The aim was a mean nearest-neighbour distance of 2.559 Å for Li2AgCl3 (Immm), to within 0.001 Å, by adjusting the biaxial strain in the (100) plane. The calculations used PBEsol in VASP 6.6.1. Calculations can only be run at the following settings: 0, +0.8, +1.6 and +2.4 %.

At 0 %, the calculation gives 2.543 Å. Because stretching a crystal usually moves its atoms apart, and the current value is too low, the appropriate next step is +1.6 %. The run there gives 2.553 Å. A straight line through the last two runs reaches the target at about +2.56 %. The nearest available setting is +2.4 %, which gave 2.559 Å. That is close enough to the target of 2.559 Å, and the search concludes after three runs.